Problem: find the strain along [111] under uniaxial stress for which the minimum optical phonon frequency of GaP (zinc blende) is 345.9 cm⁻¹, within 0.5 cm⁻¹. Method: calculations with PBE, carried out in VASP. The available settings are -2, -1, +1 and +2 %, and no other values can be run.

We start at −1 %. The result is 345.0 cm⁻¹.

Too low so far. To learn which way the value moves, we make a second run at −2 %, which gives 346.2 cm⁻¹. No more runs are needed, since this result is within the tolerance of the target.